### Ionisation energy across films with (100) faces

I used HSE06 in the unnamed code to find which of 9 films with (100) faces reaches an ionisation energy of 6.1 eV. The tolerance was 0.1 eV, and each run covered one candidate.

Earlier calculations give the band gap of each candidate. Here they are:

| candidate | crystal structure | film | band gap (eV) |
|---|---|---|---|
| Sr2ZnCu2S2O2(100) | I4/mmm | 7.9 Å | 1.89 |
| Sn2Te5(100) | C2/m | 17.5 Å | 1.24 |
| MgAg2GeTe4(100) | I-42m | 15.8 Å | 0.79 |
| CdHgS2(100) | Pna2_1 | 3.6 Å | 2.29 |
| TeO2(100) | P2_12_12_1 | 8.6 Å | 3.76 |
| Mg2InCuS4(100) | I-42m | 11.2 Å | 2.37 |
| LaZnPO(100) | P4/nmm | 6.0 Å | 1.34 |
| Ag3AsS4(100) | Pmn2_1 | 7.7 Å | 2.66 |
| ScHfTaO6(100) | P4_2nm | 7.2 Å | 5.06 |

For films with (100) faces, earlier results link the two properties. Those with a larger band gap mostly have a higher ionisation energy. I picked candidates on that basis.

The search began with TeO2(100). That gives 7.4 eV. The value is too high. Next came Ag3AsS4(100), with a smaller band gap of 2.66 eV. That gives 6.5 eV. The last two results, on a straight line, reach the target at a band gap near 2.17 eV. Among the candidates left, CdHgS2(100) is nearest with 2.29 eV. It comes out at 6.1 eV. This is the one. The search among the crystals stops here.